The task is to find which of 14 crystals of space group Pm has a Debye temperature of 202.03 K, within 20.00 K. The Debye temperature is calculated for one candidate at a time, with PET-OMAD-S in UPET. Earlier calculations give the volume per atom of each candidate. The table lists them.

```
candidate      volume per atom (Å³)
ZrHfPd2Si4                     15.8
Si5PbN8                        11.4
Al3GaSb4                       29.0
Ge5Pb3                         28.2
TaNbW2C2N2                     10.5
Si7C                           17.2
PdPtGe                         14.9
Al2Ga3In5Sb10                  31.6
Ge2TeSe                        24.7
HfTiTa2Si8                     14.7
ZrTiMo2Si4                     14.7
Ba4I7Cl                        39.0
SiSnPbC                        22.2
TaNbC2                         12.0
```

Among crystals of space group Pm, a larger volume per atom mostly goes with a lower Debye temperature. Earlier results show this. The choice of candidate follows from it.

Al3GaSb4 is calculated first. Its Debye temperature is 259.78 K. This lies above the target. The search moves to a larger volume per atom. The candidate is Al2Ga3In5Sb10 (31.6 Å³), and it gives 215.74 K. The match is found. The search ends here, after two runs.